### Search over thickness of a film with (110) faces for a chosen band gap of AlP (zinc blende)

At which thickness of a film with (110) faces does the band gap of AlP (zinc blende) come to 2.172 eV, within 0.060 eV? This was determined from HSE06@PBE calculations in GPAW 26.7.0. Prior to these calculations, the geometries were relaxed using another method, PBE. Only a fixed set of settings can be used for the runs, namely 3.9, 7.8, 11.7 and 15.6 Å.

The first run, at 15.6 Å, gives 1.973 eV. A result that is too low at the edge of the range leaves only one direction open. Accordingly, 11.7 Å was chosen next, giving 2.011 eV. The change was in the right direction but too small, so the next run was made further on, at 7.8 Å. This gives 2.179 eV. That lies within the tolerance, and no further runs were needed.